# Finding the pressure at which SrSn2PbO6 (P-6m2) reaches a target minimum direct gap

To find the pressure that brings the minimum direct gap of SrSn2PbO6 (P-6m2) to 3.230 eV (tolerance 0.009 eV), we ran a series of r2SCAN calculations in VASP 6.6.1. Only the settings 0, 1.5, 3 and 6 GPa are accessible in the present set of runs.

A first calculation at 0 GPa results in 3.124 eV. 3 GPa was tried next, because the first run, made at the end of the range of settings, gave a value that was too low and left candidates on one side only. It gave 3.224 eV. This lies within the tolerance, and the search for 3.230 eV ended after two runs.